## Finding the right maximum zone-centre phonon frequency without LO shift among crystals of space group C2/m

Which of 13 crystals of space group C2/m has a maximum zone-centre phonon frequency without LO shift of 205.19 cm⁻¹, within 20.00 cm⁻¹? We calculate the maximum zone-centre phonon frequency without LO shift with SevenNet-l3i5 in SevenNet, one candidate at a time.

First, the mean nearest-neighbour distance of every candidate. Earlier calculations give these values:

| candidate | mean nearest-neighbour distance (Å) |
|---|---|
| ZnPb5Se2S4 | 2.71 |
| TlBiSeS | 2.98 |
| Cs4TlF5 | 2.94 |
| AlIn3Cu4O8 | 1.92 |
| Nb2S5 | 2.34 |
| LaGaAu2O4 | 2.06 |
| TaPb2SbS6 | 2.57 |
| Lu2Sn2O7 | 2.01 |
| ZrHf4O10 | 2.19 |
| Sr4NbAsO8 | 2.16 |
| Li5NbO5 | 1.99 |
| Ca2Ge3O8 | 1.97 |
| LuGaO3 | 2.00 |

Among crystals of space group C2/m, a larger mean nearest-neighbour distance mostly goes with a lower maximum zone-centre phonon frequency without LO shift, according to earlier results. That helps us pick the next candidate. We start with ZrHf4O10. The result is 636.81 cm⁻¹. This is too high, so we go to a crystal with a larger mean nearest-neighbour distance. That is Cs4TlF5, with 2.94 Å. Its result is 202.33 cm⁻¹. This is the crystal we were looking for.